Films with (001) faces: selection of a candidate by ionisation energy

The task is to identify which of 10 films with (001) faces has an ionisation energy of 6.48 eV, within 0.10 eV. The ionisation energy is calculated with PBEsol in GPAW 26.7.0, one candidate at a time. Earlier calculations provide the mean nearest-neighbour distance for every candidate, as given in the following table.

| candidate | crystal structure | film | mean nearest-neighbour distance (Å) |
|---|---|---|---|
| NiWO4(001) | P2/c | 4.9 Å | 1.80 |
| TiO2(001) | Pnma | 18.0 Å | 1.83 |
| AgCl(001) | – | 8 Å, Ag at the surface | 2.70 |
| PbS(001) | rock salt | 14.7 Å | 2.82 |
| Sc2TaNbO8(001) | Immm | 3.4 Å | 2.00 |
| TeO2(001) | P4_32_12 | 9.3 Å | 1.88 |
| Na3AlP2(001) | Ibam | 6.7 Å | 2.58 |
| Sr2PdO3(001) | Immm | 6.4 Å | 2.20 |
| BaSeS3(001) | P2_1/m | 20.4 Å | 2.41 |
| CaZnF4(001) | I4_1/a | 11.0 Å | 1.98 |

Earlier results for films with (001) faces show that those with a larger mean nearest-neighbour distance mostly have a lower ionisation energy. This guides the choice of candidates.

1. Starting with Na3AlP2(001), one obtains an ionisation energy of 4.02 eV.
2. This is too low, so a crystal with a smaller mean nearest-neighbour distance is taken next. The choice is CaZnF4(001), with a mean nearest-neighbour distance of 1.98 Å, and it gives 8.29 eV.
3. A linear estimate from the last two results places the target near a mean nearest-neighbour distance of 2.23 Å. The nearest remaining candidate is Sr2PdO3(001), with 2.20 Å, which yields 2.86 eV.
4. A straight line through the last two results puts the target at a mean nearest-neighbour distance of about 2.05 Å. Of the remaining candidates, Sc2TaNbO8(001) comes closest, at 2.00 Å, and gives 6.43 eV.

This result matches the target within the tolerance, so the crystal is the one being looked for. The search required four runs.